Which of 12 crystals that contain scandium has a density of 3.4 g/cm³, to within 0.1 g/cm³? Calculations with PBEsol in the unnamed code, one candidate at a time, answer this. Below, each candidate is listed with its known mean atomic mass.

| candidate | mean atomic mass (u) |
|---|---|
| Sc4Ga3N7 (C2/m) | 34.79 |
| ScIn3C3 (P-6m2) | 60.78 |
| ScCu3 (I4/mmm) | 58.90 |
| Sc5InN6 (P-3m1) | 35.30 |
| ScSbO3 (R3m) | 42.94 |
| Sc3V3N8 (P-6) | 28.55 |
| LuScSiGeO7 (P1) | 39.33 |
| Sc2GaIn2N5 (Cm) | 45.93 |
| Ca2ScTaO6 (Fm-3m) | 40.21 |
| LiScAuSn (F-43m) | 91.89 |
| Ba3Sc2O6 (I4/mmm) | 54.35 |
| Sc2Ge (P6_3/mmc) | 54.18 |

Previous results for crystals that contain scandium point to a trend: a higher mean atomic mass mostly comes with a higher density. The search follows this trend.

The search begins with Ca2ScTaO6, giving 5.2 g/cm³. Since the value is too high, a crystal with a lower mean atomic mass comes next. That is Sc3V3N8, at 28.55 u, and it yields 3.3 g/cm³. The result meets the target of 3.4 g/cm³, so this is the crystal we wanted.